# Share of Pb replaced by Sn as a control of the volume per atom in La4Pb3 (I-43d)

At which share of Pb replaced by Sn does the volume per atom of La4Pb3 (I-43d) come to 32.397 Å³, within 0.050 Å³? We answer this with PBEsol calculations in VASP. Calculations are available only at 0, 16.7, 66.7, 83.3 and 100 %.

At 0 %, the first calculation yields 33.242 Å³.

The first run sat at the edge of the available settings and exceeded the target. The search therefore moved inward to 16.7 %, where the result was 33.073 Å³.

A straight line through the last two runs reaches the target at about 84 %. The nearest available setting, 83.3 %, gives 32.427 Å³.

This result lies within the tolerance, which ends the search after three runs.